The aim is to find the biaxial strain in the (100) plane at which the minimum direct gap of Si2GeO6 (C222) reaches 4.502 eV, within 0.020 eV. Calculations with PBEsol in CP2K answer this. Runs could be carried out at 0, +1.2, +2.4 and +3.6 % and at no other setting.

At 0 %, the result is 4.644 eV.

The first run was made at an extreme setting. Its result was too high. This left only the settings on one side as candidates. The next choice was +1.2 %, which gave 4.511 eV. This value is within the tolerance. The search ends after two runs.